### A search over crystals that contain magnesium for a target band gap

We have 14 crystals that contain magnesium. We want one with a band gap of 5.18 eV, give or take 0.20 eV. Each candidate is calculated separately with GLLB-SC in GPAW. The atoms were not relaxed in these runs. That step had been done before, with PBEsol.

We do know the mean atomic mass of every candidate. The table lists it:

```
candidate          mean atomic mass (u)
MgGa2GeN4 (I-4)                   36.55
Mg3Te2Se (I-4m2)                  67.85
MgH2 (Pnma)                        8.77
Mg2SeS (R3m)                      39.91
Mg2GeO4 (spinel)                  26.46
Mg5HgTe2Se3S (Cm)                 70.52
Mg3Cd3Se2S4 (Cm)                  58.03
Mg3ZnF8 (Pmmm)                    24.19
Mg3CdH5F3 (Amm2)                  20.61
Mg5CdSe6 (P3m1)                   58.98
MgZnCd2S4 (P3m1)                  55.34
MgGeSe3 (R3c)                     66.77
MgPbS2 (Pmmn)                     73.91
Mg2SeS (P-4m2)                    39.91
```

Earlier results give us a hint for crystals that contain magnesium. Those with a higher mean atomic mass mostly have a smaller band gap. We let this guide the choice. The search begins with MgPbS2. Its band gap is 2.12 eV. The result is too low, so the next mean atomic mass should be lower. Mg2SeS (R3m) has 39.91 u. It gives 5.21 eV. That is close enough to the target. This crystal is the one, and it took two runs to find.